## Volume per atom among crystals of three elements

The task is to identify which of 10 crystals of three elements has a volume per atom within 1.00 Å³ of 29.92 Å³, calculating the volume per atom with PBE in SIESTA 5.4.2 for one candidate at a time.

The mean atomic mass of each candidate is known in advance:

| candidate | mean atomic mass (u) |
|---|---|
| ScAlO3 (C2/m) | 23.99 |
| HfTiO4 (Pc) | 48.39 |
| VWSi4 (Cmmm) | 57.85 |
| Cs4BaBr6 (R-3c) | 104.40 |
| YAlF6 (P4/mmm) | 28.73 |
| Y2Se2S (P-6m2) | 73.56 |
| Ta3MoSi4 (Pm) | 93.89 |
| GePbO4 (Cmmm) | 57.30 |
| TiSi3O8 (R-3m) | 21.68 |
| La4Bi3Sb (Pm-3m) | 163.04 |

Among crystals of three elements, a higher mean atomic mass has mostly gone with a larger volume per atom in earlier results, and the search uses this as a guide. For VWSi4, the first candidate, the volume per atom comes out at 13.37 Å³. Below target, so the search moves to Cs4BaBr6, with a higher mean atomic mass (104.40 u), and obtains 47.34 Å³. The last two results, on a straight line, place the target near a mean atomic mass of 80.53 u. We take Y2Se2S, the closest of the rest at 73.56 u, and obtain 29.99 Å³. The search therefore ends: this is the crystal sought.